Using WC in FLEUR MaX-R8.1, we calculate the effective electron mass of 9 crystals that contain chlorine one by one until one reaches 0.32 mₑ, within 0.01 mₑ. All structures were first relaxed with PBEsol. Only then were the listed properties calculated, with a different method.

The following table collects the minimum direct gap of the candidates from earlier calculations.

```
candidate         minimum direct gap (eV)
CaClF (P4/nmm)                       5.52
NaCl (rock salt)                     5.05
Ca2BiCl (P3m1)                       1.01
Ca2AsCl (R-3m)                       1.40
Ca2AsCl (P3m1)                       1.74
Li4NCl (R-3m)                        1.90
Li4PCl (R-3m)                        0.69
Ca2PCl (R-3m)                        1.64
LiCl (rock salt)                     6.35
```

To choose among the candidates, we use what earlier results for crystals that contain chlorine show: a larger minimum direct gap mostly comes with a larger effective electron mass. The first calculation, for NaCl, gives an effective electron mass of 0.39 mₑ. Since the result lies above the target, we turn to a crystal with a smaller minimum direct gap. This is Li4NCl, at 1.90 eV, and it gives 0.42 mₑ. The result for Li4NCl moved away from the target, against the rule of thumb, so the minimum direct gap is not all that counts. The search continues. Since the result lies above the target, we turn to a crystal with a smaller minimum direct gap. This is Li4PCl, at 0.69 eV, and it gives 0.32 mₑ. The search ends with Li4PCl, whose value of 0.32 mₑ meets the target of 0.32 mₑ. It took three runs.